# Electron affinity across films with (0001) faces: search for a target value

I wanted to find which of 10 films with (0001) faces has an electron affinity of 5.18 eV, within 0.10 eV, calculating the electron affinity for one candidate at a time with LDA in Quantum ESPRESSO 7.5. The geometries come from a prior relaxation with PBEsol. For each candidate, the band gap from earlier calculations is as follows.

```
candidate,crystal structure,film,band gap (eV)
Si3N4(0001),P6_3/m,5.8 Å,2.3
Ga2O3(0001),R-3c,13.4 Å,2.8
MgTiO3(0001),–,"9 Å, Mg at the surface",3.6
Sb(0001),R-3m,3.7 Å,0.9
Al2O3(0001),R-3c,8.7 Å,4.8
YOF(0001),R-3m,12.5 Å,4.6
MgTi2SnO6(0001),–,"9 Å, Sn at the surface",2.8
Ge15Sb2N18(0001),–,"8 Å, Sb at the surface",0.7
Ge(0001),P6_3/mmc,"6.6 Å, H-capped",0.6
Ge3N4(0001),P6_3/m,4.6 Å,0.5
```

To choose among the candidates, I rely on earlier results for films with (0001) faces, which show that those with a larger band gap mostly have a smaller electron affinity.

I began with YOF(0001), whose electron affinity I calculated as 2.13 eV. The result is below the target. Next came Ge(0001), with a smaller band gap of 0.6 eV, which gave 4.14 eV. To bring the value up, I picked Ge3N4(0001), with a smaller band gap (0.5 eV), and got 5.95 eV. After three runs, I am ending the search without a match. Based on the results so far and the rule guiding the search, the crystal I am looking for should have a band gap between 0.5 eV and 0.6 eV, but none of the untried candidates falls in that range. The closest result was that of Ge3N4(0001), with 5.95 eV.